Using LAMMPS 22 Jul 2025 with rigid-ion Morse, we search for the pressure at which the volume per atom of ZrSiO4 (I4_1/amd) equals 10.734 Å³, allowing 0.040 Å³. Runs can be performed at 0, 5, 10 and 20 GPa, but not at any intermediate setting.

Starting at 0 GPa, we obtain 10.916 Å³.

The result so far is too high. Since pressure lowers the volume per atom, we move to 5 GPa, which gives 10.713 Å³.

This lies within the tolerance, which completes the search.